### Finding the pressure that gives H5C5N3O (P-1) a chosen lattice parameter b

The question is at which pressure the lattice parameter b of H5C5N3O (P-1) reaches 5.505 Å, within 0.010 Å. Calculations with vdW-DF3-opt1 in Quantum ESPRESSO 7.5 answer it. The calculations cover only the settings 0, 2, 4, 6 and 8 GPa.

The search starts at 0 GPa. This gives 5.621 Å. The result so far is too high. Since pressure usually shortens the lattice parameters, the next setting is 2 GPa. It gives 5.508 Å. This meets the target of 5.505 Å within the tolerance. The search is complete.